The aim of this numerical experiment is to find, among 11 films that contain palladium, one whose maximum atomic spin moment is 3.031 μB within 0.070 μB. The maximum atomic spin moment is calculated with PBEsol in Quantum ESPRESSO 7.5, one candidate at a time.

The following table lists the mean nearest-neighbour distance of each candidate, as known from earlier calculations.

| candidate | crystal structure | film | mean nearest-neighbour distance (Å) |
|---|---|---|---|
| Co6Pd(100) | C2/m | 3.9 Å | 2.325 |
| Fe2Pd7(311) | – | 10 Å, Fe at the surface | 2.587 |
| Co3Pd(100) | Imm2 | 6.4 Å | 2.387 |
| CrPdSbP(10-10) | – | 7 Å, P at the surface | 2.494 |
| Fe2PdPt(110) | Pmmm | 4.3 Å | 2.505 |
| CoNiPd2(110) | Pmmm | 8.5 Å | 2.497 |
| MnPdTe2(10-10) | P-3m1 | 10.7 Å | 2.740 |
| VPd3(100) | I4/mmm | 5.7 Å | 2.640 |
| FePd(11-20) | R-3m | 8.0 Å | 2.532 |
| NiPd(11-20) | R-3m | 8.0 Å | 2.488 |
| CoNi2Pd2(110) | I4mm | 5.6 Å | 2.461 |

For films that contain palladium, earlier results indicate that a larger mean nearest-neighbour distance mostly comes with a larger maximum atomic spin moment, so the next candidate is picked accordingly.

The calculation for Fe2Pd7(311), the first candidate, yields 3.227 μB. Because the last result is too high, we move to Fe2PdPt(110), whose mean nearest-neighbour distance of 2.505 Å is smaller. The calculation yields 3.015 μB. With this value inside the tolerance, the crystal sought has been found, and the search ends after two runs.